The question is at which biaxial strain in the (001) plane the in-plane stress of Si3Ge2Sn (Imm2) reaches 2.76 GPa, within 0.30 GPa. Calculations with PBEsol in VASP 6.6.1 answer it. No runs can be made at settings other than -2.4, -1.2, +1.2 and +2.4 %.

The first setting is +1.2 %. It yields 1.50 GPa.

The last result was too low. It follows from physics that more stretching needs more tensile stress. The search accordingly proceeds to +2.4 %. The run gives 2.85 GPa.

This matches the target of 2.76 GPa closely enough. The search ends.